Determination of the share of C replaced by Si at which C (diamond) attains a target density

Calculations with MEAM in LAMMPS were used to establish the share of C replaced by Si at which C (diamond) attained a density of 2.41 g/cm³, with a tolerance of 0.03 g/cm³. The grid of settings comprised 0, 50, 87.5 and 100 % only.

Starting at 50 %, we obtained 3.21 g/cm³.

A second run was needed to determine the direction, because the value was too high. At 87.5 % it gave 2.46 g/cm³.

The target had not yet been reached, although the last step went the right way, so the next run was made at 100 %, with the result 2.33 g/cm³.

Although the target of 2.41 g/cm³ fell between the results of the adjacent settings 87.5 % and 100 %, neither was within the tolerance. The nearest result was 2.46 g/cm³, obtained with 87.5 %. Interpolating linearly gave an estimate of about 92 % for the target.